### Searching crystals of three elements for a target transverse speed of sound

Goal: find, among 15 crystals of three elements, a crystal whose transverse speed of sound is 1.455 km/s within 0.100 km/s. Calculations use vdW-DF-C09 in SIESTA, one candidate at a time.

Known mean nearest-neighbour distances of the candidates, taken from earlier calculations:

```json
[
  {"candidate": "YHfNi4", "structure": "F-43m", "mean nearest-neighbour distance (Å)": 2.58},
  {"candidate": "LiGaGe", "structure": "half-Heusler", "mean nearest-neighbour distance (Å)": 2.60},
  {"candidate": "GaAlAs2", "structure": "R3m", "mean nearest-neighbour distance (Å)": 2.47},
  {"candidate": "ScZnGe", "structure": "P-62m", "mean nearest-neighbour distance (Å)": 2.62},
  {"candidate": "LiMg2Ga", "structure": "Heusler", "mean nearest-neighbour distance (Å)": 2.88},
  {"candidate": "Ba3Al2In2", "structure": "Immm", "mean nearest-neighbour distance (Å)": 3.09},
  {"candidate": "ZnCu3O4", "structure": "Pm-3m", "mean nearest-neighbour distance (Å)": 2.10},
  {"candidate": "Ti3NbN4", "structure": "Pm-3m", "mean nearest-neighbour distance (Å)": 2.14},
  {"candidate": "LiZnN", "structure": "half-Heusler", "mean nearest-neighbour distance (Å)": 2.11},
  {"candidate": "Zn2TeSe", "structure": "P3m1", "mean nearest-neighbour distance (Å)": 2.49},
  {"candidate": "Zn2AsI", "structure": "R3m", "mean nearest-neighbour distance (Å)": 2.47},
  {"candidate": "Cs2ClF", "structure": "P4/mbm", "mean nearest-neighbour distance (Å)": 3.00},
  {"candidate": "Cs2HgSe", "structure": "Heusler", "mean nearest-neighbour distance (Å)": 3.60},
  {"candidate": "GaBP2", "structure": "P3m1", "mean nearest-neighbour distance (Å)": 2.10},
  {"candidate": "Cs2BrF", "structure": "P4/mbm", "mean nearest-neighbour distance (Å)": 3.03}
]
```

Within crystals of three elements, earlier results mostly pair a larger mean nearest-neighbour distance with a lower transverse speed of sound. The selection follows this. First candidate: GaAlAs2, with a transverse speed of sound of 3.015 km/s. Too high. Next is Cs2ClF, which has a larger mean nearest-neighbour distance (3.00 Å), giving 1.640 km/s. The linear estimate from the last two results is a mean nearest-neighbour distance of about 3.07 Å. Of the crystals left, Ba3Al2In2, at 3.09 Å, is nearest, and it gives 1.550 km/s. Ba3Al2In2 meets the target with 1.550 km/s, after three runs.